Minimum direct gap of GaInO3 (R3c) and the biaxial strain in the (0001) plane required for a given value

Calculations with HSE06@PBE in GPAW are carried out at several values of the biaxial strain in the (0001) plane until the minimum direct gap of GaInO3 (R3c) lies within 0.03 eV of 2.61 eV. All structures used here had first been relaxed with PBE. Runs can be performed only at -1.5, 0, +1.5 and +3 %.

The search begins at 0 %, which gives 3.01 eV.

Since the result is too high and its trend with the setting is not yet known, a further run follows at +3 %, with 2.61 eV.

This falls within the tolerance of the target, so the search ends.